At which biaxial strain in the (001) plane would the minimum direct gap of AlInP2 (P-4m2) come to 2.220 eV, within 0.007 eV? We answered this with G0W0@PBE runs in VASP. Before these calculations, the crystal structures were relaxed with PBE. The search was limited to the settings for which runs were possible, namely -0.8, 0, +0.8 and +1.6 %.

A first run at +1.6 % gave 2.200 eV. Because the first run, at an extreme setting, already gave a value that was too low, the search could only move in one direction. 0 % came next and gave 2.269 eV. Following a straight line through the previous two runs to about +1.14 %, we ran at the nearest setting, +0.8 %, and obtained 2.236 eV. No available setting reached the target of 2.220 eV within the tolerance. It lay between the results for the neighbouring settings +0.8 % and +1.6 %, of which +0.8 % was closer at 2.236 eV. Drawing a straight line between the two gave about +1.16 %.